## Tuning the density of NbMo (Cmmm) by varying the biaxial strain in the (001) plane

The question is at which biaxial strain in the (001) plane the density of NbMo (Cmmm) reaches 9.552 g/cm³, within 0.010 g/cm³. I answered it with SCAN calculations in VASP. We can run the calculations at -3, -2, -1 and 0 % and at no other setting.

The first run is at 0 % and gives 9.472 g/cm³.

So far the value is too low. The next setting follows from the fact that stretching a crystal usually lowers its density, which points to -1 %. Its result is 9.559 g/cm³.

With this result inside the tolerance, the search is complete after two runs.